Among 12 crystals that contain calcium, the task is to find one with a maximum zone-centre phonon frequency without LO shift of 783.7 cm⁻¹, within 30.0 cm⁻¹. The maximum zone-centre phonon frequency without LO shift is calculated with SevenNet-l3i5 in SevenNet, one candidate at a time. The following table gives the bulk modulus of the candidates, based on earlier calculations.

| candidate | bulk modulus (GPa) |
|---|---|
| Ca2MgTeO6 (Fm-3m) | 128.5 |
| K2CaF4 (I4/mmm) | 36.4 |
| Sr2CaHf3O9 (P4/mmm) | 166.0 |
| Ca3SnO (Pm-3m) | 57.2 |
| Ca2NbAlO6 (Fm-3m) | 176.0 |
| BaCa2F6 (P-3m1) | 68.2 |
| Ca3ZnO4 (Pm-3m) | 117.5 |
| Ca3Ag2 (P4/mbm) | 32.8 |
| BaCa5 (C2/m) | 14.2 |
| Ca2In2O5 (Pmm2) | 84.0 |
| Na3CaLuSe4 (P-43m) | 31.0 |
| Na3CaBiSe4 (P-43m) | 27.4 |

Among crystals that contain calcium, a higher bulk modulus has mostly gone together with a higher maximum zone-centre phonon frequency without LO shift in earlier results, and the search uses this to choose the next candidate.

First, Na3CaLuSe4 is calculated, giving 243.8 cm⁻¹. Since the value is too low, the next choice is Sr2CaHf3O9, with a higher bulk modulus of 166.0 GPa. The result is 780.9 cm⁻¹. This crystal meets the requirement, and the search ends here.